We looked for the share of N replaced by P that brings the band gap of BN (Fmm2) to 1.32 eV (tolerance 0.20 eV), calculating with r2SCAN-L in VASP 6.6.1. All structures were relaxed with r2SCAN+rVV10 before these calculations. We can carry out calculations at 0, 25, 50, 75 and 100 %, and at no other settings.

The first run, at 75 %, gives 0.57 eV. That is too low, and one run does not show which way to go, so we tried 50 % next, which gives 0.67 eV.

Right direction, not far enough: the run at 0 % yields 3.62 eV. Between 0 % and 50 % the target must be crossed, so 25 % comes next. It gives 1.69 eV. Neither 25 % nor 50 % gets within the tolerance of the target, although 1.32 eV lies between their results and the two settings are neighbours. The nearer is 25 %, giving 1.69 eV. Interpolating linearly gives about 34 %.